Among 13 crystals that contain indium, we look for one whose entropy at 298 K is 37.2 J/(K·mol of atoms), to within 0.9 J/(K·mol of atoms). Each candidate is calculated separately with PBEsol, using VASP 6.6.1. The table below summarizes the mean nearest-neighbour distance of each candidate, taken from earlier calculations.

| candidate | structure | mean nearest-neighbour distance (Å) |
|---|---|---|
| GaInN2 | R-3m | 2.1893 |
| InAlSb2 | P3m1 | 2.7209 |
| Lu3InN | Pm-3m | 2.4997 |
| LiIn2Rh | Heusler | 2.7829 |
| MgInAg2 | Heusler | 2.8741 |
| LiIn2Pt | Heusler | 2.8194 |
| InTe | rock salt | 3.0805 |
| InB3N4 | P-43m | 1.7048 |
| AlIn3P4 | P-4m2 | 2.4821 |
| GaIn3As4 | P-43m | 2.5398 |
| InAlSb2 | R3m | 2.7066 |
| Al2InAsP2 | P3m1 | 2.4287 |
| InRh | CsCl type | 2.7629 |

In earlier results for crystals that contain indium, crystals whose mean nearest-neighbour distance is larger mostly have an entropy at 298 K that is higher. This gives us a reasonable order in which to try the candidates.

The calculation for InTe comes first and gives 50.0 J/(K·mol of atoms).

The result is above the target. We therefore choose a candidate with a smaller mean nearest-neighbour distance, namely InAlSb2 (R3m) at 2.7066 Å, and obtain 38.6 J/(K·mol of atoms).

We are above the target, and a crystal with a smaller mean nearest-neighbour distance comes next: GaIn3As4, at 2.5398 Å. Its result is 37.8 J/(K·mol of atoms).

Since this falls within the tolerance, this crystal is the answer, found after three runs.